### Search over biaxial strain in the (001) plane for a wanted minimum direct gap of AlInCdO4 (Imma)

Calculations with vdW-DF-cx in SIESTA determine the biaxial strain in the (001) plane that brings the minimum direct gap of AlInCdO4 (Imma) to 1.20 eV within 0.02 eV. Geometries come from a relaxation with PBE. The available settings are limited to -2.4, -1.2, 0, +1.2 and +2.4 %.

First run at 0 % gives 1.35 eV. Too high. One run does not show which way to go, so a second run at +2.4 %: 1.20 eV. The search is complete after two runs, as this result lies within tolerance.